Our aim is to tune the pressure until the change in volume per atom of Re (hcp) equals −0.6 % within 0.1 %, with every step computed using PBEsol in the unnamed code. In answering it, we can draw only on calculations at 2.5, 5, 7.5 and 10 GPa, the settings at which runs are possible.

Starting at 5 GPa, we obtain −1.2 %.

So far the value is below the target. To learn which way to go, we make a second run at 7.5 GPa, and it returns −1.8 %.

If the last two results are joined by a straight line, the target falls at about 2.5 GPa. The closest setting on offer is 2.5 GPa, which gives −0.6 %.

The result is close enough to the target value of −0.6 % to fall within the tolerance, and the search is complete after three runs.

The table below lists all of the runs described above, in the order in which they were made.

| pressure (GPa) | change in volume (%) |
|---|---|
| 5 | −1.2 |
| 7.5 | −1.8 |
| 2.5 | −0.6 |